Adjusting biaxial strain in the (001) plane to reach a chosen band gap in ZnTe (zinc blende)

I wanted to find the biaxial strain in the (001) plane at which the band gap of ZnTe (zinc blende) reaches 1.107 eV, within 0.020 eV, using PBE+D3(BJ) calculations in VASP 6.6.1. I took the structures from an earlier relaxation at the PBEsol level. In this setup, runs are possible only at 0, +1, +2 and +3 %.

At +1 %, the first result was 1.245 eV. With the value too high and only one run done, I chose +2 % as a probe. It gave 1.154 eV. I continued in the same direction to +3 %, since the previous step had not gone far enough. It gave 1.068 eV. I found no setting that gives 1.107 eV within the tolerance. The settings +2 % and +3 % are adjacent, and their results lie on either side of the target without reaching it. Of the two, +3 % comes closest with 1.068 eV. Interpolating linearly, the target would be reached at about +2.5 %.